I want to find the biaxial strain in the (0001) plane at which the minimum direct gap of MoS2 (P6_3/mmc) reaches 1.34 eV, within 0.02 eV, using LDA (VWN) calculations in FLEUR MaX-R8.1. I used structures relaxed beforehand with PBE+D3(BJ). The settings open to me are 0, +1.2, +2.4 and +3.6 %, and nothing else.

The first run, at +2.4 %, gives 1.45 eV.

That is too high, and one run does not tell me which way to go, so I made a second run at +1.2 %. It gives 1.57 eV.

By a straight line through the last two results, the target lies at about +3.5 %. I ran the nearest setting, +3.6 %, and got 1.34 eV.

This is within tolerance, so the search ends after three runs.